### Finding the biaxial strain in its plane that gives ZrHfSe2S2 (single layer) a desired band gap

To find out which biaxial strain in its plane gives ZrHfSe2S2 (single layer) a band gap of 0.58 eV, within 0.03 eV, we carry out a series of PBEsol calculations in VASP. Calculations are available only at the following settings: -2, -1, 0, +1 and +2 %.

A first calculation at -2 % yields 0.30 eV.

The opening run was placed at the edge of the range of settings. Its result fell short of the target, which leaves only the settings on one side to explore. Moving to 0 % gives 0.57 eV. This is close enough to 0.58 eV to end the search, which took two runs in total.